### Which of the crystals that contain germanium has the required effective electron mass

Which of 12 crystals that contain germanium has an effective electron mass of 0.605 mₑ, within 0.020 mₑ? We calculated the effective electron mass for one candidate at a time with r2SCAN+rVV10 in VASP 6.6.1. The crystal structures had been relaxed beforehand with PBEsol.

From earlier calculations, the candidates have the following band gaps:

| candidate | band gap (eV) |
|---|---|
| ZrHf2GeO8 (Amm2) | 3.15 |
| Si2GeN4 (R3m) | 3.08 |
| Si9Ge (R3m) | 0.69 |
| Zn2GeO3 (Cm) | 1.69 |
| Hf3Ge3N8 (C2) | 2.13 |
| ZnGeP2 (I-42d) | 1.37 |
| Si2GeSnO8 (Pmmm) | 3.08 |
| ScTaGe2O6 (Pmm2) | 1.85 |
| ZnAl2GeO6 (I4/m) | 1.50 |
| GeSn3O8 (Cmmm) | 1.53 |
| SiGeO4 (P2_12_12) | 4.09 |
| CdGeP2 (I-42d) | 1.28 |

Earlier results for crystals that contain germanium suggest that the effective electron mass is mostly larger where the band gap is larger, and the search uses this as a guide. The search starts with Zn2GeO3, giving 0.485 mₑ. Below the target, hence a larger band gap: Hf3Ge3N8, with 2.13 eV, gives 0.612 mₑ. This meets the target of 0.605 mₑ, so it is the crystal in question.